### In2Ge2O7 (C2/m): finding the pressure that gives a chosen band gap

We seek the pressure at which the band gap of In2Ge2O7 (C2/m) comes to 2.844 eV, within 0.010 eV. Each run is a calculation with r2SCAN in VASP. The settings open to calculation are 0, 1.5, 3 and 6 GPa.

We begin at 1.5 GPa. The result is 2.766 eV. With the value below the target, a probe at 6 GPa follows. It returns 2.973 eV. A linear estimate from the last two runs puts the target near 3.2 GPa. We run at 3 GPa, the closest available setting, and obtain 2.845 eV. The tolerance is satisfied. The search therefore ends.